At which share of Se replaced by P does the maximum gap near the Fermi level of ZrSe2 (sheet) reach 0.443 eV, within 0.009 eV? I answer this question with RPBE calculations in SIESTA 5.4.2. The geometries were fixed in advance by a relaxation with PBEsol, and these calculations used them as they were. I can only run the calculation at the following settings: 0, 4.17, 7.14 and 12.5 %.

I begin at 12.5 %, which gives 0.255 eV. The first run sat at one end of the available settings and fell short. That leaves me settings on one side only. The next is 4.17 %, and it gives 0.354 eV. Going in the same direction, I try 0 % next, since the last step did not go far enough. It gives 0.439 eV. With this I have reached 0.443 eV within the tolerance, after three runs in all.